Target mean nearest-neighbour distance 2.7642 Å, tolerance 0.0300 Å, among 9 crystals that contain gold. Calculations one candidate at a time, CHGNet 0.3.0 in the chgnet package. Known in advance for all candidates: the mean atomic mass.

| candidate | structure | mean atomic mass (u) |
|---|---|---|
| Cs2AuPdF6 | Fm-3m | 68.3 |
| ZnAu | CsCl type | 131.2 |
| ZrAu2 | I4/mmm | 161.7 |
| CuAuSn2 | Pnnm | 124.5 |
| AuPd3 | Cmmm | 129.1 |
| Ni3Ag3Au2Sn4 | P2/m | 114.0 |
| LaAuO2 | Pnnm | 92.0 |
| Cs2NiAuF6 | Fm-3m | 63.5 |
| Au2BiAsO8 | C2 | 67.2 |

Among crystals that contain gold, those with a higher mean atomic mass have mostly had a larger mean nearest-neighbour distance in earlier results. The choice follows this trend. For ZrAu2, calculated first, the result is 2.9121 Å. Since the value is above the target, ZnAu follows, with its lower mean atomic mass of 131.2 u. It gives 2.7663 Å. This crystal is the one sought. Search complete.